At which biaxial strain in the (0001) plane does the in-plane stress of Ti5C2N3 (R-3m) reach −10.560 GPa, within 1.000 GPa? To answer this, we ran PBEsol calculations in VASP 6.6.1. We only have calculations at -2, -1, +1 and +2 %, so those are the settings to choose from.

Starting at −2 %, we get −13.091 GPa.

The value so far is too low. Since more stretching needs more tensile stress, the next setting to try is −1 %, which gives −6.338 GPa. The results for −2 % and −1 % bracket the target of −10.560 GPa, and there is no setting between them. Neither is within the tolerance, so the search stops without a match. The nearest result is −13.091 GPa, from −2 %. Connecting the two results by a straight line, the target is met at about −1.6 %.